A wanted Debye temperature for CsF (rock salt): finding the right share of Cs replaced by K

Here it is shown how the share of Cs replaced by K can be found at which the Debye temperature of CsF (rock salt) equals 214.87 K to within 8.00 K. Each run is a calculation with PBEsol in VASP. For this question, the settings at which runs can be carried out are 0, 25, 50, 75 and 100 %, and no others.

At 100 %, the first run gives 331.92 K. The first run was made at an end of the range, and the value obtained was too high. Only the settings on one side therefore remain, so 75 % is tried next. It gives 259.27 K.

The next setting is found with a straight line through the last two runs, which meets the target at about 60 %. At 50 %, the nearest setting available, a value of 218.03 K is obtained. The result is close enough to the target, 214.87 K, and no further runs are needed. In total, three runs were made.